## TiTa2NbC4 (Cmmm): the shear strain between [100] and [001] for a given mean nearest-neighbour distance

This search looks for the shear strain between [100] and [001] that gives TiTa2NbC4 (Cmmm) a mean nearest-neighbour distance of 2.2010 Å ± 0.0040 Å. The runs are made with r2SCAN in VASP. Results can be obtained at 0, +2.25, +4.5 and +6.75 % only.

A first calculation at +2.25 % yields 2.1903 Å. This is too low. One run does not show which way to go, so a second run follows at 0 %. It gives 2.2078 Å. The search ends without a match. Between the neighbouring settings 0 % and +2.25 %, the results bracket 2.2010 Å. Neither is close enough. The best is 0 %, with 2.2078 Å. A straight line puts the target at about +0.9 %.